## Finding a crystal with a set electronic permittivity among crystals that contain nitrogen

Out of 9 crystals that contain nitrogen, we want the one with an electronic permittivity of 5.68 within 0.10. The electronic permittivity comes from PBE calculations in VASP, done candidate by candidate. Earlier calculations give the band gap for each candidate, as listed below.

```
candidate    structure  band gap (eV)
LiCNO               Cm          4.795
BC2N            P222_1          2.112
Sc2GaInN4        P-42m          1.517
YScAlInN4         Pmm2          1.393
ScInN2            Pmmn          1.655
ScAl3N4          Pm-3m          2.093
GaN        zinc blende          1.544
GaInB2N4         P-42m          1.761
Ga3AlN4             Pm          2.217
```

Among crystals that contain nitrogen, a larger band gap mostly goes with a lower electronic permittivity, according to earlier results. This tells us where to look first.

1. Our first calculation is for Sc2GaInN4: 6.79.
2. That is too high, so next we take a crystal with a larger band gap: BC2N, whose band gap is 2.112 eV. It gives 5.65.

That meets the target of 5.68 within the tolerance, and the search stops here.